This search runs through 10 crystals of the CsCl type that contain gallium one at a time, calculating the volume per atom with MACE-MPA-0 in MACE 0.3.16, until one gives 17.561 Å³ within 0.500 Å³. Known beforehand for all candidates is the mean atomic mass, given here:

```
candidate  mean atomic mass (u)
GaRu                       85.4
GaTe                       98.7
GaSb                       95.7
TiGa                       58.8
GaNi                       64.2
GaIr                      131.0
GaBi                      139.4
MnGa                       62.3
GaCo                       64.3
GdGa                      113.5
```

Earlier results for crystals of the CsCl type that contain gallium show that those with a higher mean atomic mass mostly have a larger volume per atom. This guides the choice of candidates.

The calculation for GaRu comes first and yields 14.022 Å³.

Below target, so the next candidate is GdGa, with a higher mean atomic mass of 113.5 u. It gives 23.747 Å³.

Fitting a straight line to the last two points places the target near a mean atomic mass of 95.6 u. GaSb, with 95.7 u, is nearest among those left and yields 23.015 Å³.

Outcome: no crystal found. Taken together, the results and the search rule put the expected mean atomic mass between 85.4 u and 95.7 u. None of the candidates not yet computed falls in this interval. Closest value obtained: 14.022 Å³, for GaRu.